# MnFe3 (C2/m): finding the right strain along [001] under uniaxial stress for a target maximum atomic spin moment

What strain along [001] under uniaxial stress puts the maximum atomic spin moment of MnFe3 (C2/m) at 2.04 μB? Within 0.01 μB is good enough. We try settings one by one with RPBE in SIESTA. One thing to know: the crystal structures came from an earlier relaxation with PBE. Runs are possible at 0, +1.5, +3 and +4.5 %. That's the full list.

Let's begin at +4.5 %. We get 2.20 μB. The first run used the extreme setting. Its value came out too high. That leaves one direction. We try +3 % and get 2.14 μB. A linear estimate from the last two runs says about +0.5 %. Closest available is 0 %. It gives 2.03 μB. That is inside the tolerance. We end the search after three runs.